The aim was to find the share of N replaced by O at which the lattice parameter a of Si3N4 (I-43d) reached 6.4532 Å, within 0.0010 Å. Calculations with MACE-MPA-0+D3(BJ) in MACE were used to answer this. Only the settings 0, 3.12, 6.25 and 12.5 % were available for the runs.

The first run, at 6.25 %, gave 6.4580 Å. The value was above the target. Since one run gave no direction, a second run followed at 12.5 %, giving 6.4680 Å. The last two runs, joined by a straight line, pointed to about 3.2 %. At 3.12 %, the closest available setting, the result was 6.4533 Å. With the result within the tolerance around the target of 6.4532 Å, the search was complete after three runs.